### Screening of crystals that contain mercury for a target Debye temperature

To identify a crystal with a Debye temperature of 177 K (tolerance 5 K) among 13 crystals that contain mercury, candidates were calculated sequentially with PET-OMAD-S in UPET 0.3.1.

Values of volume per atom for each candidate, from earlier calculations, are listed below.

| candidate | volume per atom (Å³) |
|---|---|
| Sr2Hg (I4/mmm) | 37.09 |
| Mg2HgS3 (P3m1) | 23.43 |
| ZrHg3 (Cu3Au type) | 20.67 |
| MgHgS2 (P4/mmm) | 19.03 |
| Mg2Hg2SeS3 (P3m1) | 24.75 |
| CdHgTeSe (P3m1) | 31.37 |
| AlInHgSe4 (I-4) | 27.08 |
| AlIn3Hg2Se8 (C2) | 27.65 |
| HgTe (wurtzite) | 34.61 |
| Rb2HgSnTe4 (I-42m) | 35.03 |
| Rb4HgP2 (R-3m) | 38.79 |
| Zn2CdHgS4 (P3m1) | 22.01 |
| Cd4Hg2Se5S (P3m1) | 27.78 |

In earlier results for crystals that contain mercury, volume per atom and Debye temperature mostly change in opposite directions. Candidates are chosen accordingly.

The search starts with Rb2HgSnTe4, which gives 122 K. Below target. Next is Cd4Hg2Se5S, with a smaller volume per atom (27.78 Å³). Result: 165 K. From a straight line through the two most recent results, the target lies at a volume per atom of about 25.76 Å³. The next run is therefore Mg2Hg2SeS3 (volume per atom 24.75 Å³), giving 191 K. The linear estimate is a volume per atom of about 26.38 Å³. Among the candidates not yet calculated, AlInHgSe4 is closest with 27.08 Å³. It gives 188 K. Above target. Next is AlIn3Hg2Se8, with a larger volume per atom (27.65 Å³). Result: 179 K. With this result the target of 177 K is met. This is the crystal sought.